**Selecting among crystals of space group Amm2 by shear modulus**

The aim is to find, among 12 crystals of space group Amm2, one whose shear modulus equals 108.1 GPa within 6.0 GPa. Candidates are calculated one at a time with PET-OMAD-S, using UPET. The mean nearest-neighbour distance of each candidate is known from earlier calculations and is listed below.

\begin{tabular}{lr}
\hline
candidate & mean nearest-neighbour distance (Å) \\
\hline
Al2In2SbP3 & 2.4624 \\
GeSn4C3 & 2.2476 \\
Ta2Ru3MoSi3 & 2.4716 \\
Sc2Zn2CdPt & 2.6904 \\
Ta2Nb3C5 & 2.2511 \\
Sr2Mg5Pt5 & 2.7205 \\
Sc3Ta3Ga2N2 & 2.2772 \\
Zr5HfAl2N2 & 2.3706 \\
Ta2WCN2 & 2.0572 \\
Ca2SnSb & 3.0860 \\
TiW2CN2 & 2.1487 \\
Ca2CdSb & 3.0878 \\
\hline
\end{tabular}

Among crystals of space group Amm2, a larger mean nearest-neighbour distance mostly goes with a lower shear modulus, according to earlier results. The search uses this trend. For Ta2WCN2, the first candidate, the shear modulus comes out as 182.5 GPa. Being above the target, the result calls for a larger mean nearest-neighbour distance. The next candidate, Ta2Ru3MoSi3 at 2.4716 Å, gives 111.9 GPa. It is the crystal that was looked for, and the search ends here.